Biaxial strain in the (0001) plane required for a target maximum zone-centre phonon frequency without LO shift of ScZnAlO4 (R3m)

At which biaxial strain in the (0001) plane does the maximum zone-centre phonon frequency without LO shift of ScZnAlO4 (R3m) reach 694.9 cm⁻¹, within 0.6 cm⁻¹? Calculations with PET-OMAD-S in UPET 0.3.1 answer this. The choice of setting is restricted to -1, 0, +1 and +2 %.

The search begins at 0 %, giving 685.0 cm⁻¹.

Since the result is too low and the direction is not yet known, a second run at +2 % follows, giving 694.6 cm⁻¹. The target 694.9 cm⁻¹ is met within the tolerance, which ends the search after two runs.